The target is a maximum atomic spin moment of 3.26 μB, within 0.10 μB. The candidates are 9 crystals of space group P4mm. Each is calculated in turn with r2SCAN in GPAW. The density of states near the Fermi level of every candidate is known from earlier calculations. It is shown below.

| candidate | DOS within 0.2 eV of the Fermi level (states/eV per atom) |
|---|---|
| Ti2Cu5AgMo2 | 0.43 |
| TiTaCoRu | 0.49 |
| Ti2Ta2Cu5Ag | 0.59 |
| Ti2Cu5AgW2 | 0.42 |
| Ba2VPN4 | 0.19 |
| Fe5Co2Ni2Pt | 0.66 |
| Al5CoNi3Cu | 0.33 |
| Fe5Ni2Pd2Pt | 0.67 |
| FeCoNiPt | 0.54 |

The choice rests on earlier results for crystals of space group P4mm. There, a higher density of states near the Fermi level mostly comes with a larger maximum atomic spin moment.

We start with Ti2Cu5AgMo2. The result is 0.29 μB.

This is too low. So a crystal with a higher density of states near the Fermi level comes next. That is Fe5Ni2Pd2Pt, with a density of states near the Fermi level of 0.67 states/eV per atom. It gives 3.16 μB.

That is the crystal we wanted. The search took two runs.